At which thickness of a film with (110) faces does the work function of InTe (rock salt) reach 4.480 eV, within 0.020 eV? I ran revPBE+D3(BJ) calculations in VASP 6.6.1 to find out. Calculations were possible at 4.4, 8.7, 13.1 and 17.4 Å, and at no other settings.

The first calculation, at 17.4 Å, gives 4.139 eV. The value from the first run is too low, and that run used the end setting of the range. So the only settings worth trying are on the opposite side. With 13.1 Å the result is 4.165 eV.

That moved toward the target but fell short. The next run, at 8.7 Å, gives 4.267 eV. The last step went the right way but not far enough, so next is 4.4 Å, further on. It gives 4.489 eV. That meets the target of 4.480 eV within the tolerance. The search is finished.

Below is the full list of runs, in the order I made them.

| thickness (Å) | work function (eV) |
|---|---|
| 17.4 | 4.139 |
| 13.1 | 4.165 |
| 8.7 | 4.267 |
| 4.4 | 4.489 |